We want the strain along [110] under uniaxial stress at which Sr2NbRuO6 (P4/mmm) has a density of 6.005 g/cm³, give or take 0.005 g/cm³. To find it we run PBE calculations with VASP. Now, runs can be done at -2, -1, 0, +1 and +2 %, but not at any other setting.

Beginning at +1 %, the result is 5.934 g/cm³. The value so far is too low, and since stretching a crystal usually lowers its density, the next setting to try is 0 %, which gives 5.957 g/cm³. From the last two runs, a straight line suggests about −2.1 %. So −2 % is next, being the nearest we have, and it comes out at 6.003 g/cm³. That is within the tolerance of the target, so the search stops here.